# Search over pressure for a chosen change in volume per atom of La2H2C (I-4m2)

Target: a change in volume per atom of -19.508 % for La2H2C (I-4m2), within 0.700 %. Calculations with LAK in VASP 6.6.1 search over pressure. Runs can be made at 2, 4, 6 and 8 GPa and at no other settings.

The first run, at 4 GPa, gives -10.756 %. One run cannot tell which way lowers the value. A run at 8 GPa gives -19.685 %. The result lies within tolerance, and the search is complete after two runs.